This section describes a search among 10 crystals of space group R3m that contain tellurium for one whose lattice parameter a equals 4.3023 Å, within 0.0200 Å. Each candidate is calculated individually with rev-vdW-DF2 in CP2K 2026.2.

For all candidates, the mean atomic mass is available in advance. The values are as follows.

| candidate | mean atomic mass (u) |
|---|---|
| AlGaTeSe2 | 76.4 |
| ScGaTeSe2 | 80.0 |
| As2Te2S | 87.4 |
| ReTeS | 115.3 |
| Bi2Te2S | 141.0 |
| Sb2Te2S | 106.2 |
| InGe2BiTe5 | 123.0 |
| GeBiSbTe4 | 130.5 |
| Zn4SnTe4Se | 97.0 |
| Zn2TeS | 72.6 |

In earlier results for crystals of space group R3m that contain tellurium, those with a higher mean atomic mass have mostly shown a larger lattice parameter a. The search makes use of this relation when selecting candidates. The first calculation is carried out for AlGaTeSe2 and yields a lattice parameter a of 3.7930 Å. As the result is too low, a candidate with a higher mean atomic mass is taken next. For ReTeS (115.3 u), the calculation gives 3.3049 Å. Contrary to expectation, the result for ReTeS is further from the target. The mean atomic mass alone does not account for the behaviour, and the search continues. Being below the target, this result points to a crystal with a higher mean atomic mass. Bi2Te2S, whose mean atomic mass is 141.0 u, gives 4.3561 Å. This is too high, so a crystal with a lower mean atomic mass is chosen next: GeBiSbTe4, with a mean atomic mass of 130.5 u. It gives 4.3796 Å. Against the expected trend, GeBiSbTe4 lies further from the target than before. The mean atomic mass evidently does not determine the result alone, and the search proceeds. As the result is too high, a candidate with a lower mean atomic mass is taken next. For InGe2BiTe5 (123.0 u), the calculation gives 4.2953 Å. With this result the search is complete after five runs. The crystal matches 4.3023 Å within the tolerance.